For NaNbN2 (R-3m), the biaxial strain in the (0001) plane is sought at which the density comes to 4.997 g/cm³, with a tolerance of 0.010 g/cm³. The runs are PBEsol calculations performed in VASP. The available runs are restricted to 0, +1, +2 and +3 %, and no intermediate settings can be computed.

The initial run is made at 0 % and yields 5.077 g/cm³. The current value is too high. It is known that stretching a crystal usually lowers its density. The search therefore moves to +2 %, which yields 4.919 g/cm³. A straight line through the last two runs reaches the target at about +1.0 %. The nearest available setting, +1 %, gives 4.997 g/cm³. The target, 4.997 g/cm³, is thus reached within the tolerance after three runs.